Finding the share of Nb replaced by V that gives TaNbN2 (P31m) a chosen density of states near the Fermi level

Using Quantum ESPRESSO 7.5 with PBE, we search for the share of Nb replaced by V at which TaNbN2 (P31m) reaches a density of states near the Fermi level of 0.211 states/eV per atom, within 0.005 states/eV per atom. Calculations are available only at the following settings: 0, 33.3, 66.7 and 100 %.

At 66.7 %, the first calculation gives 0.196 states/eV per atom.

This is too low, and a single run does not show which way to go. So a second run is made at 33.3 %. It gives 0.164 states/eV per atom.

Moving in that direction made things worse, so we try 100 % on the opposite side and obtain 0.222 states/eV per atom.

No available setting meets the target. The neighbouring settings 66.7 % and 100 % give results on either side of 0.211 states/eV per atom, yet both fall outside the tolerance. The nearest is 100 %, with 0.222 states/eV per atom, and linear interpolation between the two places the target at about 86 %.